For Al2AsP (Pmn2_1), the share of Al replaced by Ga is varied until the transverse speed of sound reaches 3.527 km/s within 0.030 km/s. Each run is a PBEsol calculation in the unnamed plane-wave code. At present, the runs are limited to 0, 25, 50, 75 and 100 %.

First, at 0 %: 3.723 km/s.

Starting from an end of the range produced a value that was too high, so all remaining candidates lie on one side. Next in line is 25 %, with a result of 3.537 km/s.

Since this lies within the tolerance of the target, no further runs are needed.